## Finding the biaxial strain in the (010) plane for a target strain normal to the plane in Ti3VSi2Ge2 (Pm)

We look for the biaxial strain in the (010) plane at which Ti3VSi2Ge2 (Pm) has a strain normal to the plane of −1.03 %. A deviation of up to 0.20 % is accepted. The calculations use vdW-DF-cx in SIESTA. The only settings that can be computed are -2.4, -1.2, +1.2 and +2.4 %.

The first setting tried is −2.4 %. The calculation gives 2.09 %. The current value is too high. From physics, a crystal that is stretched in a plane usually gets thinner across it. The search therefore moves to +1.2 %. This run gives −1.01 %. That meets the target of −1.03 %. No further runs are needed.